The aim here is to find the pressure that gives Sc2AlGaO6 (P-6m2) a lattice parameter a of 3.25 Å, within 0.01 Å. All runs use PET-OMAD-S, in UPET. Runs are available only at 0, 4, 8, 12 and 16 GPa.

The first setting is 12 GPa. It gives 3.20 Å.

The result so far is too low. Since pressure usually shortens the lattice parameters, the next setting is 4 GPa. It gives 3.23 Å.

A linear estimate from the last two runs puts the target near -1.3 GPa. The closest available setting is 0 GPa, which gives 3.25 Å.

This lies close enough to the target of 3.25 Å. The search stops after three runs.